The electron affinity of films that contain cadmium and how to select by it

In this exercise we search among 12 films that contain cadmium for one whose electron affinity is 3.611 eV within 0.050 eV. Each candidate is calculated in turn with PBE+D3(BJ) in CP2K 2026.2.

From earlier calculations we have the mean nearest-neighbour distance for each candidate. These values are shown below.

| candidate | crystal structure | film | mean nearest-neighbour distance (Å) |
|---|---|---|---|
| ZnCdTe2(110) | I-42d | 11.1 Å | 2.675 |
| CdSe(10-10) | wurtzite | 7.5 Å | 2.608 |
| ZnCdTeSe(110) | – | 9 Å, Se at the surface | 2.553 |
| SrCd2SbP(11-20) | – | 9 Å, P at the surface | 2.786 |
| CdS(10-10) | wurtzite | 14.3 Å | 2.514 |
| CdSiAs2(11-20) | R3m | 8.2 Å | 2.401 |
| SrCd2Sb2(11-20) | – | 9 Å, Sb at the surface | 2.958 |
| CaCd2P2(11-20) | P-3m1 | 6.5 Å | 2.672 |
| ZnCdTeS(110) | – | 9 Å, S at the surface | 2.471 |
| ZnCdSeS(11-20) | R3m | 6.1 Å | 2.380 |
| SrCd2SbAs(11-20) | – | 9 Å, As at the surface | 2.853 |
| CaCdAsBr(11-20) | P-6m2 | 9.6 Å | 2.733 |

For films that contain cadmium, earlier results indicate that mean nearest-neighbour distance and electron affinity mostly run against each other. A larger mean nearest-neighbour distance tends to mean a smaller value of electron affinity, and we let this steer the search.

Beginning with CdS(10-10), we find 4.531 eV.

This is too high, so we turn to a crystal with a larger mean nearest-neighbour distance: SrCd2SbP(11-20), whose mean nearest-neighbour distance is 2.786 Å. It gives 3.158 eV.

Joining the last two results by a straight line, we expect the target near a mean nearest-neighbour distance of 2.696 Å. The closest remaining candidate is ZnCdTe2(110), at 2.675 Å, which yields 3.595 eV.

This crystal is therefore the one we were looking for.